We want to find the share of P replaced by Sb at which AlInAsP (P3m1) has a volume per atom of 25.440 Å³, allowing 0.200 Å³ either way. Each run is a calculation with PBEsol in the unnamed code. Runs are available at 0, 33.3, 66.7 and 100 % and at no other settings.

The first run, at 100 %, gives 28.589 Å³. The value from the first run, made at the end of the range, is too high. The remaining settings all lie on one side, so 33.3 % comes next. It yields 25.386 Å³. This is within the tolerance of the target, so the search ends here after two runs. Interpolated between the runs, the setting for exactly 25.440 Å³ is about 34.4 %.